Determination of the biaxial strain in the (001) plane that sets the volume per atom of CdCu2GeSe4 (I-42m)

For CdCu2GeSe4 (I-42m), the biaxial strain in the (001) plane is varied until the volume per atom equals 22.63 Å³ within 0.03 Å³. Each run uses PBEsol in Quantum ESPRESSO. The available settings are restricted to -2, -1, 0, +1 and +2 %.

The search starts at −2 %, which gives 22.30 Å³. With the result too low, the search turns to the side indicated by physics: stretching a crystal usually gives it more volume. Accordingly, −1 % is run next and returns 22.47 Å³.

Fitting a straight line to the last two results puts the target near −0.1 %. The run is made at 0 %, the nearest available setting, and gives 22.63 Å³. The value is within the tolerance. The search ends.